The aim is to find the biaxial strain in the (100) plane at which AlIn3N4 (Pm) reaches an in-plane stress of -2.32 GPa, to within 0.40 GPa. We use PBEsol calculations, run in Quantum ESPRESSO. We can only run the calculation at -1.5, -0.75, +0.75 and +1.5 %.

The starting point is -1.5 %, with a result of -4.53 GPa.

So far the result is too low. We know that more stretching needs more tensile stress, and that points the search toward -0.75 %. The run with -0.75 % gave -2.22 GPa.

That is inside the tolerance for a target of -2.32 GPa, so we stop after two runs.

If we interpolate between the runs, the value of exactly -2.32 GPa lies at about -0.782 %.